Which of 13 crystals of three elements comes to a Young's modulus of 111.3 GPa, within 9.0 GPa, is found by calculating the candidates one after another with LDA in CP2K 2026.2.

Previous calculations have established the volume per atom of every candidate. These values are collected in the following table.

```
candidate         structure  volume per atom (Å³)
ZnSiN2                 P3m1                10.212
In2TeSe                 R3m                31.081
RbAsO3     cubic perovskite                11.496
Al4SbAs3               P3m1                23.765
AlInO3     cubic perovskite                 9.649
ScAgI4                 P2/m                32.848
TiZnNi2             Heusler                11.745
Sc2TeSe2                R3m                24.072
Pb2SeS               P4/nmm                25.756
Cd2TeSe                P3m1                30.495
Ni3Sn2Bi2                Cm                18.419
GaBSb2                 P3m1                22.327
Bi2SbTe3               P3m1                32.400
```

In earlier results for crystals of three elements, the volume per atom and the Young's modulus have mostly moved in opposite directions, so that a larger volume per atom meant a lower Young's modulus. The search follows this trend.

1. The calculation for ScAgI4, the first candidate, gives 23.3 GPa.
2. This is too low, so the next candidate should have a smaller volume per atom: Sc2TeSe2, with 24.072 Å³. It gives 58.5 GPa.
3. Following a straight line through the latest pair of results gives a volume per atom of about 10.908 Å³. At 11.496 Å³, RbAsO3 is the closest candidate left, and it gives 277.9 GPa.
4. A linear estimate from the two latest results suggests a volume per atom of roughly 21.046 Å³. Among those not yet tried, GaBSb2 is nearest, with 22.327 Å³. Its result is 116.0 GPa.

The value now falls within the accepted range around the target, so this is the crystal the search was after.